Matching a target effective hole mass within a set of crystals of four elements

We want to find, among 11 crystals of four elements, one whose effective hole mass is 1.695 mₑ to within 0.050 mₑ. Each candidate is calculated in turn with PBEsol in GPAW 26.7.0. Structure relaxation was done separately with PBE before the calculations shown here.

We start from the minimum direct gap of each candidate, which earlier calculations provide, as shown in the following table.

| candidate | minimum direct gap (eV) |
|---|---|
| AlGaInP3 (P3m1) | 0.968 |
| AlInCu2Se4 (P-3m1) | 0.549 |
| Y3Sc2InN6 (P3m1) | 0.986 |
| Mg2TiSiO6 (R3) | 3.438 |
| Mg2ZnCdS4 (I-42m) | 2.135 |
| Li2TaNbO6 (R-3) | 2.881 |
| BaTiSO2 (Pm) | 1.698 |
| Cs2YAgCl6 (Fm-3m) | 3.976 |
| LaScAl2O6 (P-3m1) | 3.782 |
| SiGeSn2O8 (Cmmm) | 1.041 |
| ZrHgB2O6 (R-3) | 3.039 |

The choice is guided by a pattern seen in earlier results for crystals of four elements: a larger minimum direct gap mostly comes with a larger effective hole mass. The search begins with Mg2TiSiO6, at 1.630 mₑ. Because the result is too low, we choose LaScAl2O6 next, whose minimum direct gap of 3.782 eV is larger. Its value is 1.681 mₑ. This is the crystal we were looking for, so the search ends here, after two runs.